Which of the films with (101) faces that contain oxygen has the ionisation energy we need

I looked for one of 8 films with (101) faces that contain oxygen with an ionisation energy of 6.905 eV within 0.080 eV, calculating the candidates one by one with LDA in CP2K.

From earlier calculations, the band gap of each candidate is as follows:

\begin{tabular}{lrrr}
\hline
candidate & crystal structure & film & band gap (eV) \\
\hline
Ge3Se2O4(101) & – & 7 Å, Se at the surface & 0.672 \\
Bi2SeO2(101) & I4/mmm & 7.4 Å & 1.599 \\
TiO2(101) & – & 10 Å, O at the surface & 2.037 \\
Ti2SO3(101) & – & 10 Å, S at the surface & 1.494 \\
ZrO2(101) & P4\_2/nmc & 11.8 Å & 3.583 \\
Ti2SeO3(101) & – & 10 Å, Se at the surface & 0.854 \\
Ge3S2O4(101) & – & 7 Å, S at the surface & 1.107 \\
GeO2(101) & – & 7 Å, O at the surface & 2.547 \\
\hline
\end{tabular}

Among films with (101) faces that contain oxygen, a larger band gap usually goes with a higher ionisation energy, at least in earlier results. That steered which candidates I picked.

For GeO2(101), the first candidate, the ionisation energy came out as 7.460 eV.

That is too high, so the next candidate had a smaller band gap: TiO2(101), at 2.037 eV. It gave 6.919 eV.

So this is the crystal in question, and the search ended after two runs.